### Progress on matching a set Fermi velocity among crystals of space group Pmmm

We have been working through 11 crystals of space group Pmmm to find one with a Fermi velocity of 4.004 ×10⁵ m/s, within 0.090 ×10⁵ m/s, by calculating the Fermi velocity of each candidate in turn with PBEsol in Quantum ESPRESSO.

Earlier calculations have already given the mean nearest-neighbour distance for every candidate, and these values are collected in the following table.

\begin{tabular}{lr}
\hline
candidate & mean nearest-neighbour distance (Å) \\
\hline
TiVGe2 & 2.5604 \\
CoNi2Pt & 2.4613 \\
PtIrWMo & 2.7184 \\
TiAl2Mo & 2.6991 \\
Nb2GaRh & 2.6889 \\
TaCoAgRu & 2.6387 \\
TiVSi2 & 2.5339 \\
TiTaW2 & 2.7396 \\
Ni3Au & 2.4566 \\
TiTaGe2 & 2.7540 \\
TiVC2 & 2.0801 \\
\hline
\end{tabular}

Since earlier work on crystals of space group Pmmm found that a larger mean nearest-neighbour distance usually accompanies a higher Fermi velocity, the candidates were chosen with this in mind. For PtIrWMo, the first candidate, the Fermi velocity turned out to be 4.863 ×10⁵ m/s. That was higher than wanted, so the search continued with TiVGe2, which has a smaller mean nearest-neighbour distance at 2.5604 Å. Its result was 3.744 ×10⁵ m/s. A straight line through the last two results puts the target at a mean nearest-neighbour distance of about 2.5971 Å. Of the remaining candidates, TaCoAgRu comes nearest with 2.6387 Å, and it gave 2.722 ×10⁵ m/s. Against our expectation, TaCoAgRu took us further from the target, which shows that the mean nearest-neighbour distance is not the only factor involved. The search went on nonetheless. Since the value lay below the target, the next candidate was TiAl2Mo, which has a larger mean nearest-neighbour distance of 2.6991 Å, and its calculation returned 3.983 ×10⁵ m/s. The search therefore stopped with this crystal as the one being looked for.